**Screening of crystals of space group P-6m2 by mean nearest-neighbour distance**

This section describes a search among 10 crystals of space group P-6m2 for a mean nearest-neighbour distance of 1.887 Å, with a tolerance of 0.030 Å. Calculations are performed with PET-MAD-S 1.6+D3(BJ) in UPET 0.3.1, one candidate at a time. The mean atomic mass of each candidate is already known and is listed in the following table.

| candidate | mean atomic mass (u) |
|---|---|
| AlSe | 53 |
| AlGaIn2S6 | 52 |
| AlBAsN | 32 |
| BeAl2P2S | 26 |
| Be2GaN2Cl | 25 |
| W2Se3S | 106 |
| GaSe | 74 |
| LuBe2N2Cl | 43 |
| WTeSe | 130 |
| InSe | 97 |

Among crystals of space group P-6m2, earlier results show that the mean nearest-neighbour distance is mostly larger where the mean atomic mass is higher. The candidates are chosen with this in mind.

The first candidate is InSe, for which a mean nearest-neighbour distance of 2.643 Å is obtained. This result is above the target, so a crystal with a lower mean atomic mass is taken next: Be2GaN2Cl, whose mean atomic mass is 25 u. It gives 1.891 Å. This crystal is therefore accepted as the one looked for, and the search is concluded.